Screening crystals of space group Cmmm by volume per atom

Which of 13 crystals of space group Cmmm has a volume per atom of 18.4 Å³, within 0.4 Å³? We calculate the volume per atom with r2SCAN in GPAW, one candidate at a time. Already known for each candidate is the mean atomic mass, listed here:

```
candidate   mean atomic mass (u)
Sr3ZnO4                    49.03
BaSrZr2O6                  50.34
Ca3ZnO4                    31.20
HfTi3N4                    47.26
ZrSn2Pb3O9                 72.95
V3Ga                       55.64
WMoSi4                     65.36
Mg3ZnO4                    25.29
TaGe                      126.79
In3Ni2Ag                   94.95
SiGeO4                     27.45
AgMo                      101.91
NbAl6W                     54.83
```

Earlier results for crystals of space group Cmmm show a trend: the mean atomic masses and volumes per atom mostly rise together. This trend steers the choice of the next candidate. The first candidate is BaSrZr2O6, with a volume per atom of 14.5 Å³. The value is too low. Next comes In3Ni2Ag, with a higher mean atomic mass of 94.95 u, and it gives 18.7 Å³. That is within the tolerance, so this crystal is the one sought. The search stops here.